This search finds the strain along [010] under uniaxial stress for which Cs2Tl2Br3Cl3 (Fmm2) reaches a volume per atom of 37.632 Å³, with a tolerance of 0.040 Å³. Runs use r2SCAN in VASP. The available settings are limited to -1.6, -0.8, 0, +0.8 and +1.6 %. No other values can be run.

Starting at +1.6 % gives 37.742 Å³.

The value is too high. Since stretching a crystal usually gives it more volume, the next run uses +0.8 %, which gives 37.546 Å³. Look at +0.8 % and +1.6 %. No other setting lies between them. The target of 37.632 Å³ falls between their results. But both results miss the tolerance. So the search ends with +0.8 % as the closest, at 37.546 Å³. Drawing a straight line between the two results gives about +1.15 %.